Among 10 crystals that contain nitrogen, we look for one whose band gap equals 1.017 eV, within 0.100 eV, calculating one candidate after another with MS2 in GPAW. A relaxation with r2SCAN precedes these calculations and supplies the crystal structures. The mean atomic mass of each candidate is already known and appears in the table below.

| candidate | structure | mean atomic mass (u) |
|---|---|---|
| RuWCN | P3m1 | 77.7 |
| Ta2NbCN2 | Pm | 82.5 |
| Al5BN6 | P3m1 | 19.1 |
| WN | WC type | 98.9 |
| TaNb4CrN6 | P3m1 | 57.4 |
| AlGa2BN4 | Pm | 29.2 |
| AlInBN3 | P3m1 | 32.4 |
| Ga2In2AsN3 | P3m1 | 60.8 |
| ScGa2InN4 | P4mm | 44.4 |
| NaNbN2 | R-3m | 36.0 |

The search draws on earlier results for crystals that contain nitrogen, which show that a higher mean atomic mass mostly comes with a smaller band gap. The first candidate is TaNb4CrN6, with a band gap of 0.000 eV. The result lies below the target. We move to a lower mean atomic mass and take ScGa2InN4 (44.4 u), which yields 0.998 eV. That identifies the crystal in question, which ends the search after two runs.